Using Quantum ESPRESSO with PBEsol, a series of runs for Al2O3 (C2/m) was made to locate the strain along [010] under uniaxial stress that gives a minimum direct gap of 4.28 eV to within 0.02 eV. Prior to computing the properties, each structure was relaxed with PBE. At 0, +1.5, +3 and +4.5 %, and at no other setting, runs could be performed.

The search begins at +3 %, where the result is 4.40 eV. With the result too high and no direction yet known, a second calculation at 0 % gives 4.62 eV. A straight line through the last two runs reaches the target at about +4.6 %. The nearest available setting is +4.5 %, which gives 4.29 eV. With this value inside the tolerance, the search is complete.